**Finding the pressure that gives Pb (fcc) a target transverse speed of sound**

For Pb (fcc), we look for the pressure at which the transverse speed of sound comes to 1.12 km/s within 0.01 km/s. All runs use PBEsol and are done in Quantum ESPRESSO. Runs can be done at 0, 1, 2 and 4 GPa, but not at any setting in between or beyond.

The search begins at 0 GPa, with a result of 1.04 km/s. The first run used the setting at one end of the range, and its value came out too low. That leaves only settings on one side, so the next run uses 2 GPa. It gives 1.09 km/s. A straight line through the last two runs reaches the target at about 3.2 GPa. The nearest available setting is 4 GPa, which gives 1.13 km/s. That falls close enough to 1.12 km/s, and the search is done.